We have 10 films that contain niobium and want the one whose surface energy is 0.702 J/m², within 0.100 J/m². Each candidate gets its own PBEsol calculation in VASP, one after another. Each candidate's mean nearest-neighbour distance is already known from earlier calculations, and the table below lists them:

```
candidate     crystal structure    film  mean nearest-neighbour distance (Å)
NbMnO4(100)               I-4m2   3.9 Å                                1.853
TiNbO4(100)                Imm2   3.9 Å                                1.851
YNbO4(001)                 P2/c  10.5 Å                                1.940
Nb2O5(010)                 Pmmn  19.3 Å                                1.864
LiNbO3(0001)                R-3  18.9 Å                                1.926
Ta2NbN3(010)               Amm2   7.3 Å                                2.132
TaNbRu2(110)             P4/mmm   8.5 Å                                2.628
Nb3Al8(100)                C2/m   9.2 Å                                2.691
NbVN2(11-20)               P3m1   6.1 Å                                1.885
NbMo2(010)                 Fmmm  11.3 Å                                2.690
```

So, going by earlier results for films that contain niobium, a larger mean nearest-neighbour distance mostly means a higher surface energy, and that is how the candidate is chosen. Our first pick is NbMnO4(100). It comes out at 0.474 J/m². The value is too low. The next choice is therefore YNbO4(001), which has a larger mean nearest-neighbour distance of 1.940 Å, and its result is 1.024 J/m². A straight line through the last two results puts the target at a mean nearest-neighbour distance of about 1.889 Å. Among the candidates left, NbVN2(11-20) comes nearest with 1.885 Å, and it gives 1.652 J/m². For NbVN2(11-20) the rule of thumb fails, and the result drifts away from the target. So the mean nearest-neighbour distance isn't everything, and we carry on. We're above the target, so we pick Nb2O5(010), whose mean nearest-neighbour distance of 1.864 Å is smaller. That gives 0.710 J/m². So this is the crystal we were looking for.